Selection from films with (001) faces that contain selenium by work function

For 10 films with (001) faces that contain selenium, the aim was to find one with a work function of 2.4 eV, within 0.1 eV. The work function was obtained one candidate at a time, with PBE in Quantum ESPRESSO 7.5. For each candidate the mean nearest-neighbour distance was known beforehand from earlier calculations, as shown in the following table.

```
candidate	crystal structure	film	mean nearest-neighbour distance (Å)
Ge3Se2O4(001)	–	9 Å, Se at the surface	1.9727
TeSe2(001)	–	10 Å, Se at the surface	2.7881
RhSe2(001)	Pa-3	12.2 Å	2.4846
PdSe2(001)	Pa-3	12.5 Å	2.4780
TeSe(001)	P4/mmm	9.4 Å	2.8212
Ti3Se2O4(001)	–	9 Å, Se at the surface	1.9727
LaSe(001)	rock salt	18.3 Å	2.9956
Co3Se4(001)	C2/m	10.7 Å	2.3118
Cr3Se4(001)	C2/m	11.4 Å	2.4649
LaLu2Se3(001)	–	9 Å, Lu at the surface	2.8663
```

Among films with (001) faces that contain selenium, earlier results indicate that the work function is mostly smaller where the mean nearest-neighbour distance is larger. This served as a guide in the search.

A value of 4.4 eV was obtained for TeSe(001), the first candidate.

The result exceeded the target, and LaSe(001), whose mean nearest-neighbour distance was 2.9956 Å, was chosen for its larger mean nearest-neighbour distance. It gave 2.4 eV.

This crystal is therefore the one that was looked for, and the search was ended there.